At which strain along [110] under uniaxial stress does the minimum optical phonon frequency of SiO2 (rutile) come to 211.7 cm⁻¹, within 0.4 cm⁻¹? This is answered with PBEsol in VASP 6.6.1. Runs are available only at -3.6, -2.4, -1.2 and 0 %.

A first run is made at 0 %. The result is 216.7 cm⁻¹. Too high a result at the end of the range leaves only one direction open. The first run gave such a result. The next run therefore uses -2.4 %. It yields 211.6 cm⁻¹.

The result is close enough to the target. The search took two runs. Interpolating between the runs gives about -2.35 % for exactly 211.7 cm⁻¹.